Locating the strain along [001] under uniaxial stress at which TiCr2S4 (C2/m) reached the desired uniaxial stress

The search concerned TiCr2S4 (C2/m): at which strain along [001] under uniaxial stress would its uniaxial stress be 1.090 GPa, within 0.200 GPa? It was carried out with PBEsol in the unnamed plane-wave code. No settings other than -2, -1, +1 and +2 % could be used for the runs.

A first run was made at −2 %. It gave −2.471 GPa. So far the result had been too low. It is known that more stretching needs more tensile stress. The search therefore moved to +1 %, and this gave 1.175 GPa.

This lay within the tolerance of the target, and the search ended there after two runs. Interpolating between the runs, exactly 1.090 GPa would have been reached at about +0.93 %.